We sought the pressure at which MoP (WC type) had a volume per atom of 14.03 Å³, within 0.05 Å³, and answered the question with PBE in VASP 6.6.1. Calculations could be performed at 0, 4, 8 and 16 GPa, and at these settings alone.

The value obtained in the first run, at 0 GPa, was 14.51 Å³. So far the result had been too high. It is known that pressure lowers the volume per atom. The search therefore moved to 8 GPa, and this gave 14.02 Å³. This lay within the tolerance of the target, and the search ended there after two runs.